For W2Mo (I4/mmm), we search for the thickness of a film with (001) faces at which the density of states near the Fermi level equals 0.79 states/eV per atom within 0.02 states/eV per atom. All runs use r2SCAN in VASP 6.6.1. A relaxation with PBEsol provides the crystal structures used here. Runs are possible at 4.7, 9.4, 14.2 and 18.9 Å, and at no other setting.

We begin with 4.7 Å. The result is 1.98 states/eV per atom. The run at the extreme setting returns a value above the target. This leaves settings on one side only, and the next candidate there is 9.4 Å. It yields 0.99 states/eV per atom. That moves toward the target but falls short, so the next run is at 14.2 Å, which yields 0.79 states/eV per atom. With this run the target 0.79 states/eV per atom is met within the tolerance. The search is complete after three runs.